Which of 12 films that contain bismuth comes to a band gap of 0.530 eV, within 0.090 eV, was determined through successive PBE calculations in the unnamed plane-wave code, one candidate per run.

The candidates and their mean nearest-neighbour distance, as known from earlier calculations, are set out below.

```
candidate            crystal structure                     film  mean nearest-neighbour distance (Å)
NaBiS2(11-20)                     R-3m                    4.1 Å                                2.590
Na3BiO4(100)                     I-42m                    7.9 Å                                2.104
AlBiO3(11-20)                      R3c                   10.8 Å                                1.940
Y2BiO2(100)                     I4/mmm                    5.8 Å                                2.357
GaIn4Bi5(100)                    I-4m2                    7.2 Å                                2.913
GeBi2(11-20)                         –  14 Å, Ge at the surface                                2.800
Al2BiAs(11-20)                    P3m1                    8.6 Å                                2.535
Al4Ga6Bi5Sb5(11-20)                  –   9 Å, Bi at the surface                                2.696
Bi2Sb2Te5Se(010)                    Cm                    6.4 Å                                2.829
Ge2BiSbTe5(010)                     Cm                    9.2 Å                                2.824
Y2Ni2BiSb(11-20)                   R3m                    6.8 Å                                2.681
Na6BiSb(11-20)                   P-6m2                    5.4 Å                                3.102
```

The choice was guided by earlier results for films that contain bismuth, in which a larger mean nearest-neighbour distance usually accompanied a smaller band gap. The search begins with Na3BiO4(100), which gives 0.666 eV. Too high a value calls for a larger mean nearest-neighbour distance, so Al2BiAs(11-20), with 2.535 Å, follows and gives 1.030 eV. For Al2BiAs(11-20), the value went in the opposite direction to that expected, so the mean nearest-neighbour distance alone does not determine the outcome. As the value is above the target, Al4Ga6Bi5Sb5(11-20) is chosen next for its larger mean nearest-neighbour distance of 2.696 Å, and it gives 0.532 eV. This crystal is therefore the one that was sought, and the search ended there.